The biaxial strain in the (001) plane is varied for CaMnPb2 (I4/mmm). The aim is a volume per atom of 27.28 Å³, with a tolerance of 0.02 Å³. VASP computes each run with PBE. The search is limited to the settings -1, 0, +1 and +2 %.

A run at 0 % comes first. It returns 27.02 Å³. The value so far is too low. We know that stretching a crystal usually gives it more volume. The next setting is therefore +2 %. It gives 27.29 Å³. This matches the target of 27.28 Å³ within the tolerance. The search ends after two runs. For exactly 27.28 Å³, interpolation gives a setting of about +1.93 %.